Which of 15 films with (11-20) faces that contain tellurium reaches an electron affinity of 4.048 eV, within 0.060 eV? PBEsol calculations in GPAW test one candidate at a time.

From earlier calculations, the candidates have the following band gaps:

| candidate | crystal structure | film | band gap (eV) |
|---|---|---|---|
| GeSnTeS(11-20) | R3m | 4.2 Å | 0.996 |
| Na2Li2TeSe(11-20) | R3m | 9.4 Å | 2.251 |
| ZnCdTeSe(11-20) | R3m | 8.6 Å | 1.496 |
| ZnHgTeSe(11-20) | P3m1 | 8.6 Å | 1.146 |
| CaMgTe2(11-20) | P3m1 | 9.5 Å | 2.524 |
| NaSbTeSe(11-20) | R3m | 8.4 Å | 0.989 |
| GeTe(11-20) | R3m | 16.6 Å | 0.548 |
| Cd2TeSe(11-20) | R3m | 11.1 Å | 1.155 |
| CdPbTeSe(11-20) | P3m1 | 11.6 Å | 1.134 |
| InAuTe2(11-20) | P3m1 | 6.8 Å | 0.606 |
| CdHgTeS(11-20) | – | 8 Å, Te at the surface | 1.430 |
| Mg2TeSe(11-20) | – | 9 Å, Se at the surface | 2.654 |
| NaSbTe2(11-20) | R-3m | 10.9 Å | 0.535 |
| MnHgTeSe(11-20) | P3m1 | 6.6 Å | 0.187 |
| LiSbTe2(11-20) | R-3m | 4.3 Å | 1.076 |

Since a larger band gap has mostly meant a smaller electron affinity for films with (11-20) faces that contain tellurium in earlier results, the next candidate is picked by its band gap.

1. The first candidate, ZnCdTeSe(11-20), gives 3.968 eV.
2. To go up, the next choice is CdHgTeS(11-20), whose band gap of 1.430 eV is smaller. It gives 4.005 eV.

CdHgTeS(11-20) meets the target with 4.005 eV, after two runs.